Among 13 crystals of space group Cm, I searched for one whose effective hole mass equals 0.5 mₑ to within 0.1 mₑ, using PBE calculations in CP2K, one candidate at a time. The crystal structures had been relaxed with PBEsol before these calculations.

From earlier calculations, I have the following values of minimum direct gap for the candidates.

```
candidate	minimum direct gap (eV)
Y2HfTiO7	4.364
YSc3Al2N6	2.599
Ge5Te3S2	0.474
Ga3AlAs4	0.676
Si4Ge5Sn	0.610
Ca5CdO6	2.527
HfTi2Pb3O9	2.391
Al2InSb3	0.688
YSc3Ga2N6	2.012
CaInTlN2	0.352
YSc3B2N6	2.318
TaVO5	1.767
Al4SbAs3	0.910
```

Among crystals of space group Cm, a larger minimum direct gap has mostly gone with a larger effective hole mass in earlier results, and I chose candidates accordingly.

The first candidate is Ca5CdO6, whose effective hole mass comes out as 2.1 mₑ.

The value is above the target. Moving to a smaller minimum direct gap, I calculated CaInTlN2, whose minimum direct gap is 0.352 eV, and found 0.5 mₑ.

That is within the tolerance of the target, and I stopped the search at this crystal.